Which of 11 films that contain tin has a work function of 4.719 eV, within 0.030 eV? We calculate the work function with PBE in the unnamed code, one candidate at a time. Here is the mean nearest-neighbour distance for each candidate, as found in earlier calculations.

| candidate | crystal structure | film | mean nearest-neighbour distance (Å) |
|---|---|---|---|
| Au9HgSn2(100) | C2 | 4.4 Å | 2.734 |
| InSn(10-10) | NiAs type | 4.0 Å | 3.026 |
| Mg2Sn2As3(11-20) | R3m | 4.0 Å | 2.724 |
| Si3Ge3Sn2C2(010) | Cm | 7.5 Å | 2.093 |
| Si4Ge4SnC(100) | Imm2 | 5.7 Å | 2.264 |
| ScAuSn(110) | half-Heusler | 11.5 Å | 2.781 |
| Au3PdSn2(10-10) | – | 12 Å, Pd at the surface | 2.761 |
| LaGeSn(100) | I-4m2 | 4.3 Å | 2.849 |
| Si3Ge2SnC2(11-20) | P3m1 | 5.5 Å | 2.030 |
| AuPdSn8(010) | C222 | 17.7 Å | 2.819 |
| NbSn2(010) | Fddd | 7.4 Å | 2.839 |

Earlier results tell us something helpful about films that contain tin: those with a larger mean nearest-neighbour distance mostly have a smaller work function. We let this guide the search.

1. To begin, we take NbSn2(010), which gives 4.066 eV.
2. To bring the value up toward the target, we try Si4Ge4SnC(100), with a smaller mean nearest-neighbour distance of 2.264 Å. The result is 4.518 eV.
3. The result is below the target. Following the rule of thumb, we move to a smaller mean nearest-neighbour distance and choose Si3Ge3Sn2C2(010) (2.093 Å), which gives 4.443 eV.
4. For Si3Ge3Sn2C2(010) the value went the wrong way, which the rule of thumb did not predict. This shows the mean nearest-neighbour distance is only part of the story, and the search continues. Since the value falls short, we look for a smaller mean nearest-neighbour distance. Si3Ge2SnC2(11-20) has 2.030 Å, and its result is 4.714 eV.

This is within the tolerance of the target, so this crystal is the one we were looking for.